Among 10 crystals that contain oxygen, which one has a refractive index at 589 nm with excitons of 2.16, within 0.02? We calculate the refractive index at 589 nm with excitons one candidate at a time with HSE06+BSE in VASP. The starting point is a set of structures relaxed with HSE06, a different method from the one behind these results. We already know the mean atomic mass of all the candidates:

```
candidate                  mean atomic mass (u)
Lu2ScAlO6 (C2/m)                          51.79
HfZn2SiO6 (R3)                            43.33
Si2N2O (Cmc2_1)                           20.04
LaLu3Al4O12 (Im-3m)                       48.19
LuAlO3 (cubic perovskite)                 49.99
Mg2HfTiO6 (R3)                            37.10
Ca3Nb2O8 (C2/m)                           33.39
SrTiO3 (R-3c)                             36.70
Na2CO3 (P6_3/mcm)                         17.66
SiO2 (I-42d)                              20.03
```

What guides the choice is a trend in earlier results for crystals that contain oxygen: where the mean atomic mass is higher, the refractive index at 589 nm with excitons is mostly higher too. We start with Mg2HfTiO6, and its refractive index at 589 nm with excitons comes out as 2.12. Since that is too low, HfZn2SiO6, with a higher mean atomic mass of 43.33 u, is next. Result: 2.02. Contrary to the rule of thumb, HfZn2SiO6 ends up further from the target. Clearly more than the mean atomic mass matters, but the search continues. We're below the target, so we pick LuAlO3, whose mean atomic mass of 49.99 u is higher. That gives 2.17. So the search stops here, since this crystal is the one we were after, found after three runs.